The question was which of 10 films with (11-20) faces has an electron affinity of 3.870 eV, within 0.050 eV. The electron affinity was calculated with PBEsol in GPAW 26.7.0, for one candidate at a time. Structural relaxation had been carried out beforehand with r2SCAN.

From earlier calculations, the following values of band gap are available for the candidates:

```
candidate          crystal structure    film  band gap (eV)
GaInSbP(11-20)                  P3m1   4.2 Å          1.398
YTlS2(11-20)                    R-3m   7.9 Å          1.837
Sc2BiP(11-20)               P6_3/mmc   3.8 Å          0.598
GeSnSeS(11-20)                   R3m   8.0 Å          0.894
Si3Ge2SnC2(11-20)               P3m1   7.2 Å          0.340
Cd2TeSe(11-20)                  P3m1   6.7 Å          1.728
AlP(11-20)                  wurtzite  15.4 Å          1.844
KBiS2(11-20)                    R-3m  10.4 Å          1.140
GePb2C(11-20)                    R3m   4.0 Å          0.470
ZnHgSeS(11-20)                   R3m   6.0 Å          1.414
```

The candidates were chosen with the help of earlier results for films with (11-20) faces, in which a larger band gap mostly goes together with a smaller electron affinity.

The first candidate taken was ZnHgSeS(11-20), and its electron affinity came out as 4.310 eV. The result exceeded the target, and AlP(11-20), whose band gap was 1.844 eV, was chosen for its larger band gap. It gave 3.722 eV. A linear estimate from the last two results places the target at a band gap of about 1.736 eV. The nearest remaining candidate is Cd2TeSe(11-20), at 1.728 eV, which gave 3.914 eV. With this value the target of 3.870 eV is reached within the tolerance, and this crystal was taken as the answer after three runs.